The target is a mean nearest-neighbour distance of 2.1065 Å for Ba2Ta2O7 (Imma), with a tolerance of 0.0007 Å, and the setting to be varied is the biaxial strain in the (010) plane. The calculations are done with PBE in VASP 6.6.1. Only the settings 0, +0.75, +1.5 and +2.25 % are available for the runs.

The initial run is made at +0.75 % and gives 2.1024 Å. So far the value is too low. Since stretching a crystal usually moves its atoms apart, the next setting should lie on the side that corrects this, and +1.5 % was chosen. It gave 2.1069 Å. This is close enough to the target to end the search, which took two runs in total. If the results are interpolated, the setting for exactly 2.1065 Å comes out at roughly +1.433 %.